**Finding a target work function among films with (11-20) faces that contain copper**

We search 13 films with (11-20) faces that contain copper for a work function of 4.357 eV within 0.020 eV, running PBEsol in the unnamed code for one candidate after another.

For each candidate, the mean nearest-neighbour distance is already known from previous calculations:

| candidate | crystal structure | film | mean nearest-neighbour distance (Å) |
|---|---|---|---|
| CuAuSn2(11-20) | P312 | 7.3 Å | 2.625 |
| ScCu2N2Cl(11-20) | P-6m2 | 6.3 Å | 1.987 |
| CoCuSn2(11-20) | P-3m1 | 4.0 Å | 2.496 |
| CuAu2Sn3(11-20) | R-3c | 3.7 Å | 2.622 |
| InCuO2(11-20) | P3m1 | 8.6 Å | 1.975 |
| CoNiCu4(11-20) | R-3m | 3.8 Å | 2.349 |
| Al3Cu2(11-20) | P-3m1 | 8.2 Å | 2.470 |
| CoCu2Ru(11-20) | P3m1 | 5.1 Å | 2.402 |
| Al6CoNiCu2(11-20) | P3m1 | 8.1 Å | 2.391 |
| Al6Ni2CuPt(11-20) | P3m1 | 4.1 Å | 2.442 |
| Al2CuAg(11-20) | P-6m2 | 5.7 Å | 2.491 |
| La2CoCuO6(11-20) | R-3 | 5.5 Å | 1.935 |
| Al3Cu4(11-20) | R-3m | 6.7 Å | 2.484 |

Earlier results for films with (11-20) faces that contain copper show that those with a larger mean nearest-neighbour distance mostly have a smaller work function. This guides the choice of the next candidate.

For Al2CuAg(11-20), the first candidate, the calculated work function is 4.263 eV. That is too low, so a crystal with a smaller mean nearest-neighbour distance comes next: CoCu2Ru(11-20), with a mean nearest-neighbour distance of 2.402 Å. It gives 4.500 eV. Joining the last two results by a straight line gives a mean nearest-neighbour distance of about 2.456 Å. Al6Ni2CuPt(11-20), with 2.442 Å, is nearest among those left and yields 4.668 eV. Al6Ni2CuPt(11-20) goes against the rule of thumb: its result is further from the target, so other factors besides the mean nearest-neighbour distance matter. Since the value is too high, we choose Al3Cu4(11-20), whose mean nearest-neighbour distance is larger at 2.484 Å. The result is 4.350 eV. With this result, the sought crystal is found and the search is complete.